The question here is which of 10 crystals that contain yttrium has a volume per atom of 16.3 Å³, within 0.5 Å³. The volume per atom is calculated one candidate at a time with PET-OMat-S in UPET. Each candidate's mean atomic mass is known in advance and appears in the table below.

```
candidate  structure  mean atomic mass (u)
LiYS2          I-42d                 39.99
YP         rock salt                 59.94
YAl2InN4          Pm                 39.21
YFeAsO        P4/nmm                 58.92
YSc2In2N5       R-3m                 47.85
Y2ScInO6          R3                 43.36
Ca2Y2As2C      P-6m2                 59.97
LuYMgOs        F-43m                119.60
YSc2GaN4          P1                 38.07
YSc6GaN8        C2/m                 33.78
```

The choice of candidates was guided by a trend seen in earlier results for crystals that contain yttrium: those with a higher mean atomic mass mostly have a larger volume per atom.

1. The search starts with LiYS2, which gives 25.7 Å³.
2. Since the result is above the target, a crystal with a lower mean atomic mass is chosen next. This is YSc6GaN8, whose mean atomic mass is 33.78 u, and it gives 11.8 Å³.
3. The last two results give a straight line. The target lies at a mean atomic mass of about 35.79 u. Of the candidates left, YSc2GaN4 is closest (38.07 u). It gives 12.3 Å³.
4. The value is too low. The next choice is therefore YAl2InN4, which has a higher mean atomic mass of 39.21 u, and its result is 13.4 Å³.

Since no untried candidate has a mean atomic mass between 39.21 u and 39.99 u, which is where the results and the search rule place the wanted crystal, the search ends without a result. YAl2InN4 came closest, with 13.4 Å³.